Our aim is a lattice parameter b of 3.8901 Å for Al3Co2CuW2 (Pmmm), within 0.0040 Å, by choosing the pressure. We find the right setting through PBEsol calculations done with SIESTA 5.4.2. The settings open to us are limited to 0, 4, 8 and 12 GPa, so only these can be considered.

A first run at 0 GPa gives a value of 3.9633 Å. We know that pressure usually shortens the lattice parameters. With the current value too high, this points to 4 GPa as the next setting, and the run there gives 3.9369 Å. A straight line through the last two runs reaches the target at about 11.1 GPa. The nearest setting available is 12 GPa, which gives 3.8907 Å. This is within the tolerance, so the search ends here.